Here the question is which of 14 films with (10-10) faces reaches an electron affinity of 2.368 eV within 0.100 eV, answered by calculating one candidate at a time with r2SCAN in VASP 6.6.1. Before these calculations, the structures had been relaxed with PBEsol.

The band gap of each candidate, known from earlier calculations, is listed in the following table.

```
candidate       crystal structure                    film  band gap (eV)
BeO(10-10)               wurtzite                  18.7 Å           6.50
MgO(10-10)               wurtzite                  11.4 Å           3.48
ZnO(10-10)               wurtzite                  11.2 Å           1.27
CdTe(10-10)              wurtzite                  15.9 Å           1.61
KMgSb(10-10)               P6_3mc                   4.2 Å           1.23
InP(10-10)               wurtzite                  10.8 Å           1.43
SiGe5C6(10-10)               P31m                  14.3 Å           0.38
SiC(10-10)                 P6_3mc         5.3 Å, H-capped           3.57
HgTe(10-10)              wurtzite                  16.0 Å           0.44
MgS(10-10)                 P6_3mc                  10.4 Å           3.06
KSnAs(10-10)                    –  7 Å, As at the surface           0.53
SnO2(10-10)                P3_121                  10.6 Å           1.75
BN(10-10)                wurtzite                   8.8 Å           4.29
SiGe(10-10)              wurtzite        16.9 Å, H-capped           0.86
```

Earlier results for films with (10-10) faces show that those with a larger band gap mostly have a smaller electron affinity. This trend guided the choice of candidates. To begin, HgTe(10-10) is taken, giving an electron affinity of 4.568 eV. The value lies above the target. The search therefore moves to MgS(10-10), whose band gap of 3.06 eV is larger, and obtains 3.275 eV. Next, BN(10-10) is chosen, since its band gap of 4.29 eV lies nearest to 4.90 eV, where a straight line through the last two results meets the target. It gives 2.275 eV. The search thus ends with this crystal, which meets the target within the tolerance.